**A target volume per atom among crystals of space group Pm-3m**

Among 11 crystals of space group Pm-3m, we seek one with a volume per atom of 19.6 Å³, allowing a deviation of 2.0 Å³. Each candidate is calculated separately with PBE, using VASP.

For every candidate, the mean atomic mass is known in advance and is listed in the following table.

```
candidate  mean atomic mass (u)
Zn2Ge3                       70
Y4C3                         56
K4Ag                         53
Rb4S3                        63
Na3VS                        30
Cr                           52
RbAg4                       103
Ti2B3                        26
Rb4Br3                       83
Sr                           88
Sc3InB                       52
```

Among crystals of space group Pm-3m, earlier results indicate that a higher mean atomic mass mostly goes with a larger volume per atom, so the search was steered by the mean atomic mass of each candidate. Calculating Rb4Br3 first yields a volume per atom of 55.2 Å³. Being above the target, this calls for a lower mean atomic mass. The next candidate is therefore Cr, whose mean atomic mass of 52 u leads to 12.8 Å³. From a straight line through the previous two points, the target should correspond to a mean atomic mass of about 57 u. The candidate nearest to this is Y4C3, with 56 u, which gives 18.6 Å³. With this the search ended, since this crystal meets the target of 19.6 Å³, after three runs in total.